Target density for Cd2SeS (P4/mmm): search over pressure

Goal: a density of 6.84 g/cm³ for Cd2SeS (P4/mmm), within 0.03 g/cm³, by varying the pressure. All runs use LDA in Quantum ESPRESSO 7.5. Calculations can be run at 0, 2, 4, 6 and 8 GPa and at no other settings.

The first run, at 8 GPa, gives 7.38 g/cm³. It is known that pressure raises the density. As the value so far is too high, 6 GPa is chosen next and yields 7.26 g/cm³. A straight line through the last two runs reaches the target at about -1.0 GPa. The nearest available setting, 0 GPa, gives 6.83 g/cm³. That is close enough to 6.84 g/cm³, and no further runs are made.